To answer at which biaxial strain in the (001) plane the volume per atom of GaInSbAs (Pmm2) reaches 28.81 Å³ within 0.04 Å³, runs with PBEsol in VASP are carried out. Only the settings -1.5, -0.75, 0, +0.75 and +1.5 % were available for the runs.

First, 0 % is tried, giving 28.42 Å³. It is known that stretching a crystal usually gives it more volume. With the present value too low, the next run therefore uses +0.75 %, which yields 28.62 Å³. From a straight line through the last two points, about +1.46 % should reach the target. Running at the nearest setting, +1.5 %, gives 28.82 Å³. Here the tolerance is met, and the search stops after three runs in total.